Searching crystals that contain bismuth for a target band gap

Which of 12 crystals that contain bismuth reaches a band gap of 0.971 eV, to within 0.060 eV? Candidates are calculated in turn with PBEsol in FLEUR. The calculations rest on structures relaxed earlier with PBE. The mean atomic mass of each candidate is already known and listed below.

```
candidate	mean atomic mass (u)
RbLi6BiO6 (R-3m)	30.86
GaBiO3 (R3c)	65.34
Bi4TeSO4 (P4/nmm)	105.96
DyBi2O4F (P4/mmm)	82.93
LaLu2BiO6 (P-3m1)	79.38
ScBi3O6 (P-3m1)	76.79
BaCdBiF (P4/nmm)	119.43
LaBi (rock salt)	173.94
VMnBi2 (P-3m1)	130.96
Rb6BiAs (P4/mmm)	99.59
AgBiO2 (P6_3/mmc)	87.21
SrCuBiS3 (Cmcm)	76.05
```

Among crystals that contain bismuth, a higher mean atomic mass mostly goes with a smaller band gap, according to earlier results. The search uses this trend to pick the next candidate.

1. AgBiO2 comes first and gives 0.676 eV.
2. This is too low, so a crystal with a lower mean atomic mass is next: SrCuBiS3, with 76.05 u. It gives 1.439 eV.
3. A straight line through the last two results puts the target at a mean atomic mass of about 82.90 u. Of the remaining candidates, DyBi2O4F comes nearest with 82.93 u and gives 0.000 eV.
4. Since the result falls short of the target, the next choice is ScBi3O6, whose mean atomic mass of 76.79 u is lower. It yields 0.973 eV.

This crystal meets the target of 0.971 eV, so the search ends after four runs.